The question here is at which pressure the lattice parameter c of Al2GaInSbAs3 (Pm) reaches 7.1726 Å, to within 0.0050 Å. We answer it with PET-OMAD-S calculations in UPET 0.3.1. The set of possible runs is fixed: 0, 1, 2 and 3 GPa.

A first calculation at 0 GPa yields 7.2471 Å. The current value is too high. It is known that pressure usually shortens the lattice parameters, so 2 GPa is the sensible next step. The run at 2 GPa gives 7.1745 Å. The result lies within the tolerance, which ends the search after two runs.